The aim was to find the pressure that brings the lattice parameter c of Y2GaInO6 (P-6m2) to 11.4811 Å, within a tolerance of 0.0200 Å, on the basis of PBEsol calculations carried out in VASP. Runs can be carried out only at 0, 4, 8, 12 and 16 GPa, with no intermediate settings.

At 8 GPa, the initial run returns 11.6069 Å. It is known that pressure usually shortens the lattice parameters. As the value reached so far is too high, the search moves to the side this points to, where 12 GPa gives 11.5187 Å. The last step went in the right direction but not far enough, so we continued further to 16 GPa, which gives 11.4361 Å. The target of 11.4811 Å lies between the results for the neighbouring settings 12 GPa and 16 GPa, but neither result is within the tolerance. The closer of the two is 12 GPa, with 11.5187 Å, and a straight line between the two results reaches the target at about 13.8 GPa.

The table below lists all of the runs described above, in the order in which they were carried out.

<table>
<tr><th>pressure (GPa)</th><th>c (Å)</th></tr>
<tr><td>8</td><td>11.6069</td></tr>
<tr><td>12</td><td>11.5187</td></tr>
<tr><td>16</td><td>11.4361</td></tr>
</table>